Here the goal is a mean nearest-neighbour distance of 3.073 Å for SrSe (rock salt), within 0.002 Å, and the setting to vary is share of Sr replaced by Pb. All runs use PET-OMAD-S in UPET. Runs were only possible at 0, 25, 50, 75 and 100 %, so the answer is limited to those points.

A first run at 0 % yields 3.098 Å.

With the first run at the end of the range already too high, the search could only move one way. Running 25 % gave 3.088 Å.

Right direction, not far enough. Going further to 50 % gives 3.073 Å.

That matches 3.073 Å within tolerance, so the search is done.